Maximum zone-centre phonon frequency without LO shift of Bi2Se3 (single layer) as a function of biaxial strain in its plane

This section determines the biaxial strain in its plane for which the maximum zone-centre phonon frequency without LO shift of Bi2Se3 (single layer) is 174.38 cm⁻¹ within 0.70 cm⁻¹. All runs use PBE in VASP 6.6.1. Runs are available at 0, +1, +2 and +3 % and at no intermediate or further settings.

At +3 %, the first calculation gives 161.54 cm⁻¹.

The first run used a setting at one end of the available range, and the result was too low. Only settings on one side are therefore left, and +1 % was run next. It gave 170.33 cm⁻¹.

A linear estimate from the last two results gives about +0.1 %. The closest setting that can be used is 0 %, and it gives 174.74 cm⁻¹.

Since this is close enough to 174.38 cm⁻¹, the search is complete.